The task is to identify, among 10 crystals that contain thallium, a crystal whose volume per atom equals 23.54 Å³ within 0.40 Å³. Calculations are performed with PBE+U in VASP for one candidate at a time.

The table below gives the known mean atomic mass of all candidates.

```
candidate    structure  mean atomic mass (u)
CrTlW2O8         P-3m1                    63
Tl3Fe3Ge2O7        P-1                    69
Gd2Tl9Ru3         Cmcm                   176
VTl2AgF6          R-3m                    68
LiTl2FeF6        Fm-3m                    59
TlNiSnO4         P-3m1                    64
TlCo2BiO6         P4mm                    63
Li3Cr2TlF12        P-3                    31
Tl14Fe2O9           P3                   125
EuIn2Tl2Pt4   P6_3/mmc                   175
```

Among crystals that contain thallium, a higher mean atomic mass has in earlier results mostly gone together with a larger volume per atom. The search uses this to decide which candidate to try.

For EuIn2Tl2Pt4, with which the search opens, the result is 22.14 Å³.

Because the last result is too low, we move to Gd2Tl9Ru3, whose mean atomic mass of 176 u is higher. The calculation yields 23.60 Å³.

That agrees with the target of 23.54 Å³ closely enough, so this is the crystal in question, and the search stops.